The target is a formation energy of −0.4188 eV/atom, within 0.0200 eV/atom, and the candidates are 14 crystals that contain nickel. Calculations with MACE-MPA-0 in MACE 0.3.16 are run for one candidate after another.

The table below lists the mean nearest-neighbour distance of each candidate, taken from earlier calculations.

| candidate | structure | mean nearest-neighbour distance (Å) |
|---|---|---|
| NbNiSi | P4_2/mmc | 2.4691 |
| CoNiWSi6 | P3m1 | 2.3277 |
| NiPd2RuGe4 | Pm | 2.4686 |
| CoNi6Pt | Pmm2 | 2.4909 |
| CoNiPt2Ge4 | Pm | 2.4071 |
| SrCaZn5Ni5 | Cmm2 | 2.5698 |
| CoNi2Si6 | P-3m1 | 2.3221 |
| NiSnSe | P2_13 | 2.4913 |
| Ni4SiGe | C2/m | 2.3533 |
| FeNi6Pt | Fm-3m | 2.5535 |
| Ni3AgBi | P-6m2 | 2.5188 |
| La2CoNiS6 | R-3 | 2.4378 |
| TiNiGe2 | Pmn2_1 | 2.4644 |
| LaNiSnH2 | P6_3/mmc | 2.0057 |

For crystals that contain nickel, earlier results indicate that the formation energy is mostly higher where the mean nearest-neighbour distance is larger. The search uses this to decide which candidate to try.

1. The search begins with LaNiSnH2, which gives −0.6292 eV/atom.
2. Since the value is too low, a candidate with a larger mean nearest-neighbour distance is chosen next. This is CoNi2Si6, whose mean nearest-neighbour distance is 2.3221 Å, and its result is −0.4148 eV/atom.

With this result inside the tolerance, the crystal is identified, and the workflow stops after two runs.